We determine the biaxial strain in the (001) plane at which Zn4CdTe5 (I-4m2) has a volume per atom of 30.932 Å³. The tolerance is 0.020 Å³. Calculations use PBE as implemented in VASP 6.6.1. Calculations are available only at 0, +0.5, +1 and +1.5 %.

At 0 %, the first calculation yields 30.806 Å³.

The result to date is too low. The next step follows from the fact that stretching a crystal usually gives it more volume. Setting +0.5 % gives 30.941 Å³. This agrees with the target within the tolerance, and the search ends.